**Matching a target formation energy within a set of crystals that contain silicon**

Objective: one of 14 crystals that contain silicon with a formation energy of -1.72 eV/atom, to within 0.08 eV/atom. Method: PBE+D3(BJ) in Quantum ESPRESSO, one candidate per run.

For each candidate, the mean nearest-neighbour distance is available from earlier calculations and is given in the table below.

| candidate | structure | mean nearest-neighbour distance (Å) |
|---|---|---|
| Al3Si | P6_3/mmc | 2.7529 |
| Si2CO2 | I-4m2 | 1.7156 |
| ZnIn2SiO6 | P-6m2 | 1.9073 |
| In2CdSiO6 | P-6m2 | 1.9452 |
| GeSiC2 | I-42d | 1.9090 |
| SiS2 | CdI2 type | 2.3042 |
| SiPBr | Ima2 | 2.2609 |
| Al6SiGe | P-6m2 | 2.7894 |
| SiS2 | Ibam | 2.1414 |
| Si3CO8 | Cmmm | 1.6874 |
| MgIn2SiO6 | P-6m2 | 1.9108 |
| SiGeSn2 | Pmm2 | 2.5598 |
| CaSi2Ge2 | P-3m1 | 2.5838 |
| BaSiN2 | P3m1 | 1.9261 |

For crystals that contain silicon, a higher formation energy is mostly found together with a larger mean nearest-neighbour distance, according to earlier results. Candidates are chosen accordingly.

The first candidate, BaSiN2, gives a formation energy of -0.33 eV/atom. Since the result is too high, the next candidate has a smaller mean nearest-neighbour distance. Si2CO2, with 1.7156 Å, gives -1.58 eV/atom. From a linear fit to the last two results, the target corresponds to a mean nearest-neighbour distance near 1.6920 Å. Si3CO8, at 1.6874 Å, is calculated next: -1.79 eV/atom. This crystal is therefore identified as the one sought, and no further candidates are examined.